The question here is at which share of Se replaced by S the lattice parameter a of Sc2TeSe2 (R3m) reaches 6.742 Å, within 0.009 Å. I answered it with r2SCAN+rVV10 calculations in the unnamed plane-wave code. Only a fixed set of settings could be run, namely 0, 25, 50, 75 and 100 %.

At 0 %, the first calculation yielded 6.797 Å.

Since the first result, taken at the outermost setting, was too high, only one direction was left to explore. The next run used 50 % and returned 6.703 Å.

A straight line through the last two runs reaches the target at about 29 %. The nearest available setting is 25 %, and it gave 6.739 Å.

Since this value lies within the tolerance, no further runs were needed, and the search took three runs in total.